### Zr2Rh (I4/mcm): finding the biaxial strain in the (001) plane that gives the wanted density of states near the Fermi level

For Zr2Rh (I4/mcm), which biaxial strain in the (001) plane gives a density of states near the Fermi level of 1.33 states/eV per atom? A result within 0.01 states/eV per atom counts. We find out with PBEsol+SOC in GPAW. Before these calculations, the structures had been relaxed with r2SCAN. The calculations can be done at -2.25, -1.5, -0.75 and 0 %. No other settings are available.

The first run, at 0 %, gives 1.38 states/eV per atom.

Since the first setting was at the end of the list and gave a value that is too high, the remaining settings all lie on one side. We take -1.5 %. The result is 1.27 states/eV per atom.

A straight line through the last two runs reaches the target at about -0.68 %. The nearest available setting is -0.75 %. It gives 1.32 states/eV per atom.

That falls within the tolerance. We are done after three runs.